**Mean nearest-neighbour distance of GeO2 (rutile) as a function of biaxial strain in the (001) plane**

At which biaxial strain in the (001) plane does the mean nearest-neighbour distance of GeO2 (rutile) equal 1.896 Å, within 0.001 Å? MACE-MPA-0 calculations in MACE are used to answer this. Runs are available at -1.5, 0, +1.5 and +3 % and at no intermediate or further settings.

Starting at 0 %, the calculated value is 1.899 Å.

The first value exceeds the target. To find which way to go, +1.5 % is tried next, which gives 1.896 Å.

This is within the tolerance, so the search ends after two runs.